The aim is the pressure at which MgAgSb (half-Heusler) has a mean nearest-neighbour distance of 2.812 Å (tolerance 0.004 Å). Runs were done with PBEsol in CP2K. The setting can only take the values 0, 1.5, 3 and 6 GPa.

A first run at 0 GPa yields 2.833 Å. The value so far is too high. Since pressure usually brings the atoms closer together, the next setting to try is 3 GPa, which gives 2.793 Å.

From a linear estimate the target lies at about 1.6 GPa, so next is 1.5 GPa, the closest available. It gives 2.812 Å. That is close enough to 2.812 Å to be within the tolerance, so no further runs are needed.

The table below lists every run from this procedure in the order it was carried out.

| pressure (GPa) | mean nearest-neighbour distance (Å) |
|---|---|
| 0 | 2.833 |
| 3 | 2.793 |
| 1.5 | 2.812 |